# Screening films that contain chlorine by electron affinity

Calculations with LDA in SIESTA are used, one candidate at a time, to find which of 9 films that contain chlorine reaches an electron affinity of 1.384 eV, allowing 0.100 eV. All structures were first relaxed with PBEsol, and the properties were then calculated on those geometries. The following table gives, for each candidate, the band gap obtained in earlier calculations.

| candidate | crystal structure | film | band gap (eV) |
|---|---|---|---|
| NaAgBrCl(11-20) | R3m | 6.1 Å | 2.6 |
| AgBi2S3Cl(010) | P2_1/m | 7.9 Å | 0.9 |
| K3Na2Cl5(100) | Immm | 8.3 Å | 4.3 |
| Ge3Cl(111) | – | 10 Å, H-capped, Cl at the surface | 0.3 |
| TlBiCl4(010) | Cmmm | 10.1 Å | 1.8 |
| Ga2AsCl(100) | Pmn2_1 | 6.0 Å | 0.7 |
| Cs2Ga2Br3Cl3(110) | Fmm2 | 15.0 Å | 0.9 |
| Mg3ClF5(110) | – | 10 Å, Cl at the surface | 2.5 |
| K4NaCl5(010) | Immm | 9.2 Å | 5.0 |

Within films that contain chlorine, previous results suggest that a larger band gap usually comes with a smaller electron affinity, so the band gap serves as a guide. The crystal NaAgBrCl(11-20) comes first, and its electron affinity turns out to be 2.831 eV. The value is too high, which points to a larger band gap. The next choice, K3Na2Cl5(100) at 4.3 eV, yields 1.426 eV. The result lies within the allowed deviation from the target, and this crystal ends the search.